This search covers 15 crystals of space group P3m1 and targets a band gap of 2.232 eV within 0.200 eV. The band gap is calculated for each candidate in turn, with HSEsol in the unnamed code. Structural relaxation was done separately, with PBEsol. The candidates and their known mean atomic mass are as follows.

```
candidate    mean atomic mass (u)
Ga2PN                        46.1
Ga2SbN                       68.8
NaLiO2                       15.5
YGa2InN4                     49.9
LaAlO3                       42.8
MgSiN2                       20.1
NaLiSe2                      47.0
AlB2N3                       15.1
RuWN2                        78.2
Zn5CdTe3Se3                  88.3
Cd4Hg2SeS5                   90.8
LaTiO3                       47.0
YAgTeO                       85.1
WMoN2                        77.0
NaLiS2                       23.5
```

We are guided by a trend from earlier results for crystals of space group P3m1: a higher mean atomic mass mostly comes with a smaller band gap. Our first calculation, for Ga2PN, yields 0.000 eV. Since the value falls short, we try AlB2N3, whose mean atomic mass is lower at 15.1 u. It gives 4.178 eV. By a linear estimate the target lies at a mean atomic mass of about 29.5 u. NaLiS2 (23.5 u) is the nearest candidate left and gives 2.212 eV. The search ends here, since this crystal is the one that matches 2.232 eV.